**Candidates from crystals that contain selenium for a given band gap**

Question: which of 11 crystals that contain selenium has a band gap of 0.450 eV, within 0.050 eV? The band gap is calculated for one candidate at a time, with LDA (VWN) in FLEUR. All calculations start from structures relaxed with r2SCAN. Listed below is the mean atomic mass of every candidate, known in advance.

| candidate | structure | mean atomic mass (u) |
|---|---|---|
| Al2TeSe4 | I4/m | 71.06 |
| ZnSe | wurtzite | 72.18 |
| CdSe | P4_2/mnm | 95.69 |
| CdHgSn2Se2 | Pccm | 118.06 |
| HgPbSe2 | R-3m | 141.43 |
| Hf5Se4 | I4/m | 134.26 |
| Cu2ZnSnSe4 | I-4 | 78.38 |
| Be3HgSe2S2 | Pmm2 | 56.21 |
| Cd2SeS | P-4m2 | 83.96 |
| Cd3SeO2 | P-3m1 | 74.70 |
| Pb4Te2SeS | Pmm2 | 149.38 |

Earlier results for crystals that contain selenium show that those with a higher mean atomic mass mostly have a smaller band gap. This guides the choice.

The first calculation, for Pb4Te2SeS, gives 0.346 eV.

To bring the value up, HgPbSe2 is chosen (mean atomic mass 141.43 u, lower). Result: 0.000 eV.

HgPbSe2 does not fit the trend and moves the value away from the target. The mean atomic mass cannot be the whole story. To bring the value up, CdHgSn2Se2 is chosen (mean atomic mass 118.06 u, lower). Result: 0.000 eV.

The result lies below the target. The next candidate therefore has a lower mean atomic mass: CdSe, at 95.69 u, which gives 0.455 eV.

Match found. The search ends with this crystal.